### Screening crystals of space group Imm2 for maximum zone-centre phonon frequency without LO shift

Among 12 crystals of space group Imm2, one with a maximum zone-centre phonon frequency without LO shift of 358.7 cm⁻¹ within 10.0 cm⁻¹ is sought. Candidates are calculated one after another using PET-MAD-S 1.6+D3(BJ) in UPET 0.3.1. Values of bulk modulus for the candidates, obtained in earlier calculations, are collected in the table below.

| candidate | bulk modulus (GPa) |
|---|---|
| Ga3SbAsP | 64.6 |
| In3SbAsP | 55.6 |
| LuScInN3 | 184.3 |
| Mg2HgTe2Se | 40.9 |
| YScInN3 | 184.7 |
| Al5SbAs3P | 67.9 |
| Al3SbAsP | 66.1 |
| Al3SbAs2 | 62.3 |
| MgHg4Se4S | 50.5 |
| GaIn4As5 | 58.4 |
| TaNbP2 | 173.3 |
| Cd4HgTe4Se | 41.4 |

Earlier calculations on crystals of space group Imm2 indicate that bulk modulus and maximum zone-centre phonon frequency without LO shift mostly rise together: a higher bulk modulus usually accompanies a higher maximum zone-centre phonon frequency without LO shift. The candidates are chosen accordingly. The first candidate is Al5SbAs3P, with a maximum zone-centre phonon frequency without LO shift of 425.6 cm⁻¹. The value lies above the target. The search therefore moves to Mg2HgTe2Se, with a lower bulk modulus of 40.9 GPa, and obtains 296.2 cm⁻¹. The last two results, taken on a straight line, point to a bulk modulus of about 53.9 GPa. The closest remaining crystal, In3SbAsP with 55.6 GPa, gives 292.5 cm⁻¹. With In3SbAsP, the result moves away from the target, which shows that the bulk modulus is not all that counts. The search is continued. A result below the target calls for a crystal with a higher bulk modulus. The next candidate, Al3SbAsP (66.1 GPa), gives 407.5 cm⁻¹. Following a straight line through the two most recent results leads to a bulk modulus near 61.6 GPa. The next candidate is therefore Al3SbAs2, at 62.3 GPa, giving 355.4 cm⁻¹. This crystal is therefore the one sought, and the search ends.